We want the volume per atom of CdCl2 (R-3m) to come to 26.1 Å³, give or take 0.1 Å³, and we look for the biaxial strain in the (0001) plane that does this. Each run is a PBE+D3 calculation in VASP. The available settings are 0, +1, +2 and +3 %, and no others can be used for a run.

The first run, at 0 %, gives 25.4 Å³. The current value is too low, and since stretching a crystal usually gives it more volume, we choose +1 % for the next run. It yields 25.7 Å³. The linear estimate from the two latest results is about +2.3 %. The closest setting to that is +2 %, which gives 25.9 Å³. Drawing a straight line through the last two points, we expect the target at about +3.0 %. At +3 %, the nearest setting we can use, the result is 26.1 Å³. With this, we are within the tolerance of the target, and no further runs are needed.